KCl (zinc blende) and the volume per atom needed for a target pressure

At which volume per atom does the pressure of KCl (zinc blende) reach -0.6 GPa, within 0.1 GPa? Calculations with PBE in VASP 6.6.1 answer this. We can compute the crystal only at 41.383, 41.479, 42.802, 43.143, 44.126, 45.45 and 46.774 Å³.

At 42.802 Å³, the calculation returns 0.4 GPa. The current value is too high. It is known that a smaller volume means a higher pressure, so the search shifts to 45.45 Å³ and finds -0.3 GPa.

A linear estimate from the last two results points to about 46.585 Å³. We run the closest setting, 46.774 Å³, and get -0.6 GPa. That meets the target of -0.6 GPa within the tolerance, so no further runs are needed.

Here are all the runs, in the order they were made.

```
volume per atom (Å³)	pressure (GPa)
42.802	0.4
45.45	-0.3
46.774	-0.6
```